The question was at which pressure the band gap of ScAlO3 (R-3c) would reach 6.57 eV, within 0.01 eV, and we answered it with PBEsol0 calculations in the unnamed plane-wave code. The structures we used had already been relaxed with PBEsol, a different method from the one used here. Only the settings 0, 5, 10, 15 and 20 GPa are admissible for the calculations.

To begin with we ran at 0 GPa, and the result was 6.53 eV. That first run, at the outermost setting, gave a value that was too low. Nothing lay past it, so we went the other way to 10 GPa, and the result was 6.61 eV.

A straight line through the last two runs reached the target at about 5.0 GPa. The nearest setting available was 5 GPa, and it gave 6.57 eV. That landed within the tolerance, which ended the search.

For reference, this is every run we made, listed in the order we made them.

| pressure (GPa) | band gap (eV) |
|---|---|
| 0 | 6.53 |
| 10 | 6.61 |
| 5 | 6.57 |